**Tuning the mean nearest-neighbour distance of SiCO4 (Cmmm) by pressure**

This search determines the pressure that brings the mean nearest-neighbour distance of SiCO4 (Cmmm) to 1.6233 Å, within 0.0020 Å. Calculations use r2SCAN+rVV10 and are performed in the unnamed code. Runs are available only at the following settings: 0, 5, 10, 15 and 20 GPa.

The first run is made at 0 GPa and gives 1.6192 Å. The first run used a setting at one end of the available range and gave a value below the target. Only settings on one side remain. The next run uses 5 GPa and gives 1.6276 Å. Result of the search: no suitable setting. The target value 1.6233 Å lies between the results for the neighbouring settings 0 GPa and 5 GPa. Of these, 0 GPa is closer, at 1.6192 Å. Interpolating linearly between them places the target near 2.4 GPa.